Search among crystals that contain strontium for a given minimum direct gap

Of 14 crystals that contain strontium, the one whose minimum direct gap equals 3.763 eV to within 0.200 eV is to be identified. Calculations are done singly, with PBEsol using CP2K 2026.2. The crystal structures were relaxed beforehand with HSE06. The following table gives the known mean atomic mass of each candidate.

```
candidate  structure  mean atomic mass (u)
SrNb6O16        Amm2                  39.2
SrAlGaSe4     P4/nbm                  71.5
SrSnO3          R-3c                  50.9
Sr2ZnBiP      P2_1/m                  96.1
BaSrO2         P-3m1                  64.2
SrGeF6         Fm-3m                  34.3
SrCaO2         P-3m1                  39.9
Sr3SiO          Pnma                  61.4
Ba4SrO5         I4/m                  71.7
Sr3CaO4        Pm-3m                  45.9
SrZnO2          Pnma                  46.2
SrHfO3          R-3c                  62.8
SrPbO2         P-3m1                  81.7
Sr3PbO4        Pm-3m                  66.8
```

Among crystals that contain strontium, a higher mean atomic mass has in earlier results mostly gone with a smaller minimum direct gap, and the selection is made accordingly.

For SrHfO3, the first candidate, the calculation gave 4.259 eV. The result exceeds the target. The next candidate is therefore Sr3PbO4, whose mean atomic mass is higher at 66.8 u. Its result was 1.461 eV. A linear estimate from the last two results placed the target at a mean atomic mass of about 63.5 u. The nearest candidate left was BaSrO2 (64.2 u), which gave 2.619 eV. After three runs, no crystal meeting the condition has been found. The results and the search rule together place the mean atomic mass of the wanted crystal between 62.8 u and 64.2 u, a range that no remaining candidate occupies. Nearest to the target of 3.763 eV was SrHfO3, with 4.259 eV.